**Matching a set value of change in volume per atom in a screen of bismuth-doped crystals that contain tin**

It was to be determined which of 11 bismuth-doped crystals that contain tin has a change in volume per atom of 2.17 % within 0.10 %. Candidates were calculated one after the other using VASP at the PBE level. For each candidate, the distance to the site's neighbours was determined in earlier calculations. These values are listed in the following table.

```
candidate   crystal structure                      defect  mean distance to neighbours (Å)
Cu2ZnSnSe4              I-42m  Bi-doped, cell of 32 atoms                             2.79
Au5Sn                     R32  Bi-doped, cell of 24 atoms                             3.06
SnPb2S3                 P-3m1  Bi-doped, cell of 24 atoms                             2.91
Li2ZnSnSe4                I-4  Bi-doped, cell of 32 atoms                             2.84
SnO2                 P4_2/mnm  Bi-doped, cell of 24 atoms                             2.21
Si7Sn                   P-43m  Bi-doped, cell of 32 atoms                             2.73
Sn2SeS3                  Ima2  Bi-doped, cell of 24 atoms                             2.81
Cd2SnO4                  Imma  Bi-doped, cell of 28 atoms                             2.28
SiGeSn2O8                Pmmm  Bi-doped, cell of 48 atoms                             2.19
SnSe2                I4_1/amd  Bi-doped, cell of 24 atoms                             2.91
La3Sn              Cu3Au type  Bi-doped, cell of 32 atoms                             3.60
```

Earlier results for bismuth-doped crystals that contain tin show that those with a larger distance to the site's neighbours mostly have a smaller change in volume per atom. This is used to guide the choice of candidates.

The calculations began with Bi-doped Sn2SeS3, whose change in volume per atom came out as 1.90 %.

A result below the target was obtained, so Bi-doped Si7Sn was selected, having a smaller distance to the site's neighbours of 2.73 Å. The calculation gave 2.18 %.

This crystal is therefore the one that was sought, and the search is ended.